Using rVV10 in the unnamed code, we search for the share of Ge replaced by Sn at which the density of GeSb2Te3S (Cm) equals 5.710 g/cm³ within 0.004 g/cm³. The available runs cover 0, 33.3, 66.7 and 100 %, and no other settings.

We start at 100 % and get 5.745 g/cm³. With 33.3 %, the next run gives 5.680 g/cm³. This is the only direction left, because the first run used the last setting at one end of the range and its value was too high. Drawing a straight line through the last two results, we expect the target at about 64 %. We run at the closest available setting, 66.7 %, and get 5.708 g/cm³. This is within the tolerance, so the search ends here.